# Which of the crystals that contain aluminium has the wanted volume per atom

This record follows a search through 13 crystals that contain aluminium for a volume per atom of 32.146 Å³, within 0.900 Å³. Each candidate is calculated in turn with revTPSS, using VASP. The following table lists the known mean atomic mass of each candidate.

| candidate | structure | mean atomic mass (u) |
|---|---|---|
| AlSb | R-3m | 74.4 |
| AlIn3SbAsP2 | Pm | 78.8 |
| AlInP2 | R3m | 50.9 |
| AlAs | wurtzite | 51.0 |
| BaAl2 | cubic Laves | 63.8 |
| InAlSb2 | P-4m2 | 96.3 |
| LaYAl2O6 | Imm2 | 37.8 |
| Ti3Al | Cu3Au type | 42.6 |
| GaAlAs2 | Pmn2_1 | 61.6 |
| InAlSb2 | P3m1 | 96.3 |
| Sr2NbAlO6 | Fm-3m | 39.1 |
| AlN | zinc blende | 20.5 |
| AlMo | Cmmm | 61.5 |

For crystals that contain aluminium, earlier results suggest that a higher mean atomic mass usually comes with a larger volume per atom, and the search follows this.

We start with AlAs. Its volume per atom is 22.982 Å³.

Since the value falls short of the target, AlIn3SbAsP2 was taken next because of its higher mean atomic mass of 78.8 u. The result is 27.246 Å³.

The value lies below the target. The next candidate, InAlSb2 (P-4m2), has a higher mean atomic mass of 96.3 u and yields 32.109 Å³.

This crystal meets the target of 32.146 Å³, and the search stops after three runs.